**Required strain along [1-100] under uniaxial stress for a given density of W4Se7S (P3m1)**

This memo records a search for the strain along [1-100] under uniaxial stress at which W4Se7S (P3m1) reaches a density of 9.66 g/cm³, give or take 0.01 g/cm³. All runs use GFN1-xTB in tblite 0.8.0. The settings open to me are 0, +1.2, +2.4 and +3.6 %. Nothing in between can be run.

A first calculation at 0 % yields 9.83 g/cm³. Status: the value is too high. From physics, stretching a crystal usually lowers its density. I therefore ran +2.4 % next, which returned 9.66 g/cm³. That is within tolerance, so I stopped there.